We search 12 crystals that contain gallium for one with a formation energy of −0.42 eV/atom (to within 0.08 eV/atom), calculating candidates one by one with PBE in VASP. We start from the mean nearest-neighbour distance of the candidates, as found in earlier calculations.

<table>
<tr><th>candidate</th><th>structure</th><th>mean nearest-neighbour distance (Å)</th></tr>
<tr><td>AlGaIn3P5</td><td>Cm</td><td>2.44</td></tr>
<tr><td>Ga3InSb2As2</td><td>Pm</td><td>2.59</td></tr>
<tr><td>GaCuAsF</td><td>I2_12_12_1</td><td>2.15</td></tr>
<tr><td>GaIn2N3</td><td>Imm2</td><td>2.04</td></tr>
<tr><td>Al2Ga2InAsP4</td><td>Cm</td><td>2.41</td></tr>
<tr><td>Ga2TlSb3</td><td>I-4m2</td><td>2.74</td></tr>
<tr><td>LiGaTeS</td><td>P3m1</td><td>2.66</td></tr>
<tr><td>ZnAl2Ga2CdO8</td><td>C2/m</td><td>1.90</td></tr>
<tr><td>YGaIn2O6</td><td>R3</td><td>2.09</td></tr>
<tr><td>GaInO3</td><td>I4/mcm</td><td>2.01</td></tr>
<tr><td>Al2Ga2AsPN2</td><td>P2</td><td>2.10</td></tr>
<tr><td>AlGa6InSb8</td><td>F-43m</td><td>2.70</td></tr>
</table>

For crystals that contain gallium, earlier results suggest that the formation energy is mostly higher where the mean nearest-neighbour distance is larger, and the search follows this trend. Our first calculation, for YGaIn2O6, yields −2.08 eV/atom. The value is too low, and Ga2TlSb3, having a larger mean nearest-neighbour distance of 2.74 Å, is therefore examined. It gives −0.04 eV/atom. A straight line through the last two results puts the target at a mean nearest-neighbour distance of about 2.62 Å. The closest remaining candidate is Ga3InSb2As2 (2.59 Å), which gives −0.17 eV/atom. The value is above the target. The next candidate should have a smaller mean nearest-neighbour distance. AlGaIn3P5 has 2.44 Å, and it gives −0.33 eV/atom. Drawing a straight line through the latest two results gives a mean nearest-neighbour distance of about 2.36 Å. We calculate Al2Ga2InAsP4 (2.41 Å) and obtain −0.44 eV/atom. The search ends here, since this crystal is the one that matches −0.42 eV/atom.